To see where the mean nearest-neighbour distance of Sr2TiSnO6 (P4/mmm) comes to 2.1342 Å within 0.0020 Å, I varied the pressure and calculated each case with rigid-ion Morse in LAMMPS. Runs are possible only at 0, 2, 4 and 8 GPa.

I started at 2 GPa and got 2.1267 Å. The value so far was too low. Since pressure usually brings the atoms closer together, I knew which side to go to, and the next run at 0 GPa gave 2.1349 Å. Close enough to the target, so I stopped here.